The question is which of 8 crystals that contain platinum reaches a minimum direct gap of 1.27 eV within 0.07 eV. Calculations with mBJ in VASP 6.6.1 address one candidate at a time. Before these calculations, all structures had been relaxed with r2SCAN. Candidates and their known mean atomic mass:

| candidate | structure | mean atomic mass (u) |
|---|---|---|
| La4PtO8 | Cmmm | 67.6 |
| ZrPtGe | half-Heusler | 119.6 |
| BaSrPt2O6 | P-6m2 | 71.1 |
| SrCaPt2O6 | P-6m2 | 61.4 |
| ZnPtO3 | Cmcm | 61.7 |
| SrPt2PbO6 | P-6m2 | 78.1 |
| Cs2PtI6 | Fm-3m | 135.8 |
| Li2PtH6 | Fm-3m | 23.9 |

Guide for the choice: in earlier results on crystals that contain platinum, those with a higher mean atomic mass mostly had a smaller minimum direct gap.

The search begins with BaSrPt2O6, which gives 3.11 eV.

A candidate with a higher mean atomic mass should bring the value down. The next one is ZrPtGe, whose mean atomic mass is 119.6 u, and it gives 1.97 eV.

Too high. Next is Cs2PtI6, with the higher mean atomic mass of 135.8 u, giving 1.12 eV.

Outcome: no match. Expected mean atomic mass: 119.6 u to 135.8 u, based on results to date and the rule guiding the search. Untried candidates in this interval: none. Closest: Cs2PtI6, at 1.12 eV. Total: three runs.